At which biaxial strain in its plane does the work function of Nb2PdS6 (single layer) come to 5.601 eV, within 0.007 eV? This is determined with PBE in VASP 6.6.1. Calculations are available for 0, +1.2, +2.4 and +3.6 % only.

Starting at 0 %, a value of 5.572 eV is obtained. The first run was made at the extreme setting and gave a value that is too low, so only settings on one side remain. The next run, at +1.2 %, gives 5.603 eV. The target of 5.601 eV is met within the tolerance, and the search is stopped.